This section shows how to search a set of 10 crystals of four elements for an elastic constant C11 of 57.8 GPa, within 9.0 GPa. The elastic constant C11 of each candidate is calculated in turn with MACE-MPA-0+D3(BJ) in MACE.

The following table gives the formation energy for every candidate. These values were obtained in earlier calculations.

\begin{tabular}{lr}
\hline
candidate & formation energy (eV/atom) \\
\hline
CaTi3Pb2O9 (P4mm) & -2.7857 \\
LuYAl2O6 (P-3m1) & -3.5099 \\
Li4GaIn3Se8 (R3m) & -0.8273 \\
BaTi2PbO6 (Fm-3m) & -2.9151 \\
Y2Sc4InN7 (I4mm) & -1.6675 \\
Zn3Hg3SeS5 (P3m1) & -0.4760 \\
CsLaAu4O8 (I-4) & -1.0852 \\
Na2NbNO6 (R32) & -1.4971 \\
MnBi2Te2Se2 (R-3m) & -0.3147 \\
ZnGa4CdO8 (F-43m) & -1.9188 \\
\hline
\end{tabular}

For crystals of four elements, earlier results suggest a simple rule: where the formation energy is higher, the elastic constant C11 is mostly lower. We let this rule guide the search. We begin with LuYAl2O6. Its elastic constant C11 comes out as 246.0 GPa. The result exceeds the target. Following the rule of thumb, we move to a higher formation energy and calculate ZnGa4CdO8, whose formation energy is −1.9188 eV/atom. The result is 210.5 GPa. This is too high, so we next choose a crystal with a higher formation energy: Zn3Hg3SeS5, whose formation energy is −0.4760 eV/atom. It gives 80.6 GPa. Because this is too high, the next run is for MnBi2Te2Se2, a crystal with a higher formation energy (−0.3147 eV/atom). It yields 63.3 GPa. This is the crystal we were looking for, and the search ends here after four runs.